**Control of the lattice parameter a of W2SO9 (Cmmm) by the pressure**

The lattice parameter a of W2SO9 (Cmmm) should reach 7.2440 Å, within 0.0040 Å. The pressure needed for this is found from PBE calculations in VASP. Calculations are available only at the following settings: 0, 1.5, 3 and 6 GPa.

The run at 0 GPa comes first and gives 7.2881 Å.

Because pressure usually shortens the lattice parameters and the value so far is too high, 1.5 GPa is the setting to try next. It gives 7.2655 Å.

A straight line through the two latest runs gives about 2.9 GPa. Rounded to the nearest setting, 3 GPa, the run yields 7.2434 Å.

This is within the tolerance, which ends the search after three runs.